Which strain along [001] under uniaxial stress gives La2LuAlO6 (C2/m) a band gap of 4.276 eV, within 0.006 eV? Runs with r2SCAN in VASP settle it. You can run the calculation at -1.6, -0.8, 0, +0.8 and +1.6 %, but at no other setting.

Starting point: 0 %, giving 4.256 eV.

The value is too low, and with only one run the direction is open, so a second run is made at -1.6 %. Result: 4.312 eV.

A straight line through the last two results points to roughly -0.57 %. We take -0.8 %, the nearest setting available, and get 4.288 eV.

Result: no suitable setting. The target 4.276 eV falls between the results of the adjacent settings -0.8 % and 0 %, both outside the tolerance. Best is -0.8 %, with 4.288 eV, and a linear estimate gives about -0.50 %.